The aim was to find the biaxial strain in the (001) plane at which the mean nearest-neighbour distance of Ti2NbN3 (Immm) reached 2.1199 Å within 0.0008 Å. This was determined from PBEsol calculations in GPAW. The grid of settings comprised 0, +0.75, +1.5 and +2.25 % only.

A first calculation was made at 0 % and gave 2.1088 Å. The result was too low. It is known that stretching a crystal usually moves its atoms apart. The search therefore moved to +0.75 %, and this run gave 2.1138 Å. A straight line through the last two runs reached the target at about +1.67 %. The nearest available setting was +1.5 %, which gave 2.1194 Å. This agreed with the target of 2.1199 Å within the tolerance, and no more runs were needed after three runs.